## Effect of biaxial strain in the (001) plane on the band gap of MgF2 (rutile), with a target value in view

I search for the biaxial strain in the (001) plane that brings the band gap of MgF2 (rutile) to 7.74 eV ± 0.02 eV, calculating with r2SCAN in Quantum ESPRESSO. Before these calculations, all structures were relaxed with PBE. Available settings: -1.5, 0, +1.5 and +3 %. Calculations at other settings are not possible.

The first run, at 0 %, gives 7.79 eV.

This is too high. A single run does not tell me the direction, so I add a run at +1.5 % and get 7.68 eV.

I found no setting that works. The target of 7.74 eV lies between the results for 0 % and +1.5 %, which are neighbours in the list, yet both miss the tolerance. Closest: 0 %, with 7.79 eV. Linear interpolation puts the target near +0.7 %.